The aim is to establish, by PBEsol calculations in VASP, the pressure at which the density of KNaAl2Ge2 (P4mm) equals 3.304 g/cm³ to within 0.030 g/cm³. Only the settings 0, 2, 4, 6 and 8 GPa are available for calculation.

A first calculation at 6 GPa yields 3.558 g/cm³. It is known that pressure raises the density. As the present value is too high, the next run uses 2 GPa, which returns 3.288 g/cm³. This meets the target of 3.304 g/cm³ within tolerance. The search is complete after two runs. Interpolation between the runs suggests that 3.304 g/cm³ exactly corresponds to about 2.24 GPa.